The search seeks, among 14 crystals of three elements, one with a longitudinal speed of sound of 5.8 km/s to within 0.1 km/s, calculating each candidate in turn with MACE-MPA-0 in MACE.

The table lists the volume per atom of each candidate as obtained in earlier calculations.

```
candidate	structure	volume per atom (Å³)
MgGa6Pd	P4/mmm	18.96
TaMo2N3	P-62m	10.30
SnPb2Te4	Ama2	37.66
MnNi2Pt	Pmmm	12.91
Th2ZnN3	Immm	14.91
NiPtIr6	P-6m2	14.28
LiZnAs	half-Heusler	17.88
AlNi2Si	P4/mmm	11.47
Eu2ZnAl3	R-3m	21.69
GaCuO2	P6_3/mmc	11.48
Zn5Te4S	R3m	27.97
Si8GeSn3	P31m	24.23
CuPbO2	P4/mmm	14.21
Zr2Hf2N3	R3m	13.60
```

The choice is guided by earlier results for crystals of three elements, in which the longitudinal speed of sound is mostly lower where the volume per atom is larger.

Starting with Th2ZnN3, the result is 4.8 km/s.

Too low, so the search turns to a smaller volume per atom, choosing TaMo2N3 (10.30 Å³), which gives 7.5 km/s.

A straight line through the last two results puts the target at a volume per atom of about 13.20 Å³. Of those left, MnNi2Pt comes nearest (12.91 Å³) and gives 4.9 km/s.

The last two results, joined by a straight line, point to a volume per atom near 12.01 Å³. Among those left, GaCuO2 at 11.48 Å³ is closest, and it gives 5.8 km/s.

This meets the target of 5.8 km/s within the tolerance, so the crystal is the one looked for.